The question addressed here is at which pressure the density of Sr2HfSnO6 (P4/mmm) comes to 7.232 g/cm³ within 0.020 g/cm³. Calculations with PBEsol in VASP 6.6.1 provide the answer. Calculations are available only at the settings 0, 2.5, 5, 7.5 and 10 GPa.

At 5 GPa, the initial run gives 7.149 g/cm³.
Physical reasoning fixes the next step. The present value is too low, and pressure raises the density, so the search continues with 10 GPa, giving 7.330 g/cm³.
By a linear estimate through the last two points, the target lies at about 7.3 GPa. The next run therefore uses 7.5 GPa and gives 7.241 g/cm³.
This satisfies the tolerance, which concludes the search.